Using UPET 0.3.1 at the PET-OMat-S level, we search for the pressure that brings the volume per atom of BaSrZr2O6 (P4/mmm) to 14.66 Å³ within 0.03 Å³. Within this study, simulations are restricted to 0, 1.5, 3, 4.5 and 6 GPa.

The first run, at 0 GPa, gives 14.86 Å³. Physical reasoning sets the next step: pressure lowers the volume per atom. As the value is too high, the search continues at 1.5 GPa and obtains 14.72 Å³. Since the previous step did not go far enough, 3 GPa is tried and returns 14.58 Å³. The search ends without a match. Results for 1.5 GPa and 3 GPa, which are adjacent settings, bracket the target of 14.66 Å³, but both fall outside the tolerance. Of the two, 1.5 GPa comes closest at 14.72 Å³. Linear interpolation places the target near 2.1 GPa.